The maximum zone-centre phonon frequency without LO shift across crystals that contain bismuth and the search for a target value

Which of 11 crystals that contain bismuth reaches a maximum zone-centre phonon frequency without LO shift of 853.13 cm⁻¹ within 30.00 cm⁻¹? We answer this by calculating each candidate in turn with SevenNet-0 in SevenNet.

We start from the mean atomic mass, which the table gives for each candidate.

| candidate | mean atomic mass (u) |
|---|---|
| BaLiBi (P-62m) | 117.75 |
| Hg2BiI (P3m1) | 184.26 |
| KTl2Bi (Heusler) | 164.21 |
| Ca3BiPO8 (R3m) | 37.55 |
| LiBiTe2 (R-3m) | 117.78 |
| InBiOF5 (C2/m) | 54.35 |
| Mn2BiSb (P-6m2) | 110.15 |
| La2PdPtBi2 (R3m) | 166.21 |
| Li2NbBiO6 (Amm2) | 41.18 |
| GaBiN2 (P3m1) | 76.68 |
| SrCaCu2Bi4 (P4mm) | 136.34 |

The choice follows a trend in earlier results for crystals that contain bismuth: a higher mean atomic mass usually comes with a lower maximum zone-centre phonon frequency without LO shift.

1. We begin with La2PdPtBi2, which gives 110.99 cm⁻¹.
2. Too low. The next candidate, Li2NbBiO6, has a lower mean atomic mass (41.18 u) and yields 841.76 cm⁻¹.

This crystal is the one the search looks for, so it ends here.